### Setting the density of Mg5Zn2O7 (C2/m) by adjustment of strain along [010] under uniaxial stress

This memo describes a search for the strain along [010] under uniaxial stress at which Mg5Zn2O7 (C2/m) has a density of 4.481 g/cm³, with a tolerance of 0.005 g/cm³. The calculations use MACE-MPA-0+D3(BJ) in MACE 0.3.16. Calculations are available only at the following settings: 0, +1.5, +3 and +4.5 %.

The search begins at +4.5 %, which gives 4.446 g/cm³. The value so far is too low. Since stretching a crystal usually lowers its density, the next run uses +3 %, which gives 4.480 g/cm³. This satisfies the tolerance, and the search is concluded.